### Dependence of the density of ZnCu2GeTe4 (I-4) on share of Te replaced by Se

The aim is to find the share of Te replaced by Se at which ZnCu2GeTe4 (I-4) has a density of 5.431 g/cm³ within 0.030 g/cm³, using SevenNet-l3i5 calculations in SevenNet. Runs are available only at 0, 25, 50, 75 and 100 %.

Run 1 at 50 %: 5.606 g/cm³. Since the result lies above the target and the direction of change is not yet known, a second run follows at 75 %: 5.485 g/cm³. The last step went the right way but not far enough, so the next run is at 100 %. It gives 5.349 g/cm³. Between the adjacent settings 75 % and 100 % the result crosses 5.431 g/cm³, yet neither run is within the tolerance. Of the two, 75 % is closer, giving 5.485 g/cm³. A linear estimate puts the crossing at about 85 %.